Biaxial strain in the (111) plane required for a target strain normal to the plane in Cd4Te3Se (P-43m)

The question considered is which biaxial strain in the (111) plane brings the strain normal to the plane of Cd4Te3Se (P-43m) to 0.58 %, with a tolerance of 0.08 %. It is answered by PBE calculations in VASP. Calculations are available only at the following settings: -1, -0.5, +0.5 and +1 %.

The run at +0.5 %, the first of the series, gives −0.40 %. As a crystal that is stretched in a plane usually gets thinner across it, and the value obtained so far was too low, the search continued with −0.5 %. The result was 0.40 %.

The direction was correct, but the target was not yet reached. At −1 %, the result is 0.80 %. The search ends without a match. Settings −1 % and −0.5 % are neighbours, and their results bracket 0.58 %, yet both fall outside the tolerance. Linear interpolation places the target at roughly −0.72 %. The nearest result is that of −0.5 %, namely 0.40 %.